Among 11 point defects in crystals that contain tungsten, one with a change in volume per atom within 0.10 % of 3.65 % is sought. Calculations are performed with rev-vdW-DF2 in VASP for a single candidate at a time.

The candidates and their distance to the site's neighbours, as known from earlier calculations, are given in the table below.

| candidate | crystal structure | defect | mean distance to neighbours (Å) |
|---|---|---|---|
| WMoTeSe3 | P3m1 | Fe-doped, cell of 36 atoms | 2.451 |
| TiWSe4 | P-6m2 | Nb-doped, cell of 24 atoms | 2.596 |
| NbWMo2S8 | Pmm2 | V-doped, cell of 24 atoms | 2.372 |
| WMoSe3S | P3m1 | P-doped, cell of 24 atoms | 2.429 |
| WMoTe2Se2 | Pm | 12.5% I | 2.824 |
| W3MoSe4S4 | Pm | P-doped, cell of 24 atoms | 2.422 |
| WMoSeS3 | R3m | Sb-doped, −1.5% biaxial strain in the (0001) plane, cell of 24 atoms | 2.797 |
| WMo3Te5Se3 | P3m1 | Br-doped, cell of 36 atoms | 2.674 |
| W3MoSe6S2 | P3m1 | 25% Br | 2.703 |
| W2TeSe3 | P3m1 | 16.7% Cl | 2.614 |
| WMoSe2S2 | P-6m2 | V-doped, cell of 24 atoms | 2.379 |

Since earlier results for point defects in crystals that contain tungsten show a larger change in volume per atom mostly where the distance to the site's neighbours is larger, the candidates are chosen with this in view.

For W2TeSe3 with 16.7% Cl, the first candidate, the change in volume per atom comes out as -0.85 %. As the result falls short of the target, the next candidate should have a larger distance to the site's neighbours. WMoTe2Se2 with 12.5% I, at 2.824 Å, is chosen and yields 3.60 %. The search among the crystals is therefore complete, with this crystal meeting the target of 3.65 %.